**Which of the crystals of space group Pm reaches the wanted minimum direct gap?**

Among 10 crystals of space group Pm, we look for a minimum direct gap of 1.66 eV within 0.05 eV, running r2SCAN+rVV10 calculations in the unnamed code for one candidate at a time. Earlier calculations provide the mean nearest-neighbour distance of each candidate, listed below.

| candidate | mean nearest-neighbour distance (Å) |
|---|---|
| AlGa2As2P | 2.395 |
| CdSn5S6 | 2.618 |
| Bi3SbTe6 | 3.058 |
| Ga2Bi2Te3S3 | 2.649 |
| Al2Bi2Te3S3 | 2.622 |
| Sc3SbTe3Se3 | 2.745 |
| Ge2Sn2Se3S | 2.581 |
| Bi3SbTe3Se3 | 2.901 |
| WMoSeS3 | 2.424 |
| Sb4Te4SeS | 2.809 |

The choice follows a trend from earlier results for crystals of space group Pm: where the mean nearest-neighbour distance is larger, the minimum direct gap is mostly smaller.

1. The search begins with Al2Bi2Te3S3. Its minimum direct gap is 0.76 eV.
2. The result is too low, so we move to a crystal with a smaller mean nearest-neighbour distance: AlGa2As2P, with 2.395 Å. It gives 1.68 eV.

With 1.68 eV, AlGa2As2P reaches the target of 1.66 eV. The search takes two runs.